We sought the pressure at which the volume per atom of TaVO5 (I4mm) reaches 16.299 Å³, within 0.040 Å³, using rev-vdW-DF2 calculations in CP2K 2026.2. Only the settings 0, 2, 4 and 6 GPa are accessible in the present set of runs.

We started at 0 GPa, which gives 17.009 Å³. At this stage the result was too high. It is known that pressure lowers the volume per atom, so 4 GPa was chosen next, giving 16.529 Å³. At 6 GPa, the setting closest to the linear estimate of 5.9 GPa, the result is 16.296 Å³. Since this result is within the tolerance, no further runs were needed. In total, the search took three runs.